Searching among crystals of space group Pm for a target transverse speed of sound

We search 14 crystals of space group Pm for one whose transverse speed of sound equals 2.83 km/s within 0.10 km/s. Each candidate requires a calculation with PET-MAD-S 1.6, carried out in UPET. For each candidate, the volume per atom has already been calculated. These values are collected in the following table.

```
candidate    volume per atom (Å³)
Y2GaBAs4                     22.4
Al2In2As3P                   24.8
Bi4SeS3I4                    33.2
AlGaIn2P4                    22.9
GaIn3SbP3                    26.4
Si5SnC6                      11.2
NbV2CN2                      10.4
Ba7CaPb16                    37.4
Ca12AsP3N4                   20.9
Sc6AlIn3N10                  11.4
Ge5SnN8                      13.0
TiSi4GeN8                    11.3
ScAlIn2N4                    13.9
Si4GeSnC2                    16.2
```

Among crystals of space group Pm, a larger volume per atom has mostly been found together with a lower transverse speed of sound in earlier results. The search makes use of this.

Starting with Ba7CaPb16, the transverse speed of sound is found to be 1.22 km/s. This is too low, so a crystal with a smaller volume per atom is chosen next: GaIn3SbP3, with a volume per atom of 26.4 Å³. It gives 2.44 km/s. A linear estimate from the last two results suggests a volume per atom of about 22.9 Å³. The closest remaining candidate is AlGaIn2P4, at 22.9 Å³, which yields 3.08 km/s. A straight line through the last two results puts the target at a volume per atom of about 24.3 Å³. Of the remaining candidates, Al2In2As3P comes nearest (24.8 Å³), and it gives 2.75 km/s. This crystal is therefore the one that was sought, and the search ends here.